Ba2TiSnO6 (Fm-3m): setting the volume per atom by adjusting the biaxial strain in the (001) plane

To find the biaxial strain in the (001) plane at which Ba2TiSnO6 (Fm-3m) has a volume per atom of 13.14 Å³ (within 0.04 Å³), I did a series of PET-OMAD-S runs with UPET. The calculations can only be run at -2, -1, 0, +1 and +2 %.

The first run, at 0 %, gave 13.29 Å³. So far the value had come out too high. As stretching a crystal usually gives it more volume, the sensible next step was -2 %, and that run gave 12.95 Å³. A straight line through the last two runs reaches the target at about -0.9 %. The nearest available setting is -1 %, which gave 13.12 Å³. That falls within the tolerance, so no further runs were needed.